We had 11 crystals of space group P3m1 and wanted one with an effective electron mass of 0.127 mₑ, give or take 0.020 mₑ. Each candidate took its own LAK calculation in VASP, one after the other.

Earlier calculations had already given us the minimum direct gap of all the candidates. They are listed here.

| candidate | minimum direct gap (eV) |
|---|---|
| Si4GeSn | 0.790 |
| In2BN3 | 0.614 |
| ZrSiC2 | 1.282 |
| GaB2PN2 | 1.697 |
| InB2PN2 | 0.757 |
| AlGaInAs3 | 0.792 |
| Cd6Te3Se2S | 0.578 |
| AlB2PN2 | 1.971 |
| BaTiSe3 | 0.838 |
| AlBAsN | 1.021 |
| Al3Sb2As | 0.929 |

For crystals of space group P3m1, earlier results suggested that when the minimum direct gap was larger, the effective electron mass was mostly larger too. That steered the choice.

1. The search began with Cd6Te3Se2S, at 0.104 mₑ.
2. It was too low, so we went for a crystal with a larger minimum direct gap. That was In2BN3, at 0.614 eV, and it came out at 0.107 mₑ.

So In2BN3 met the target, at 0.107 mₑ.